I looked for the share of Sn replaced by Ge at which the density of Sn4Se3S5 (Cm) reaches 4.60 g/cm³, within 0.01 g/cm³, by calculating it with PBEsol in SIESTA 5.4.2. Only 0, 25, 50, 75 and 100 % can be used as settings.

The first run, at 0 %, gives 4.87 g/cm³. First run: an extreme setting, and the value is too high. There is nothing further out in that direction, so the search moves the other way. 25 % gives 4.80 g/cm³. Drawing a straight line through the two most recent results puts the target at roughly 96 %. The nearest setting I can use is 100 %. It gives 4.60 g/cm³. That is close enough to the target of 4.60 g/cm³, and no further runs were needed.

The table below lists all runs described above, in the order in which I carried them out.

```
share replaced (%)	density (g/cm³)
0	4.87
25	4.80
100	4.60
```